# Tuning the volume per atom of PtBi (NiAs type) by pressure

The task is to find the pressure for which the volume per atom of PtBi (NiAs type) equals 22.4 Å³, allowing 0.1 Å³. Runs are done with PBEsol in VASP 6.6.1. Calculations are limited to the settings 0, 1.5, 3 and 4.5 GPa.

Run 1, at 0 GPa, gives 22.6 Å³.

The result is too high, and pressure lowers the volume per atom. Moved to 1.5 GPa accordingly, which gives 22.4 Å³. Inside the tolerance, so search finished. Total: two runs.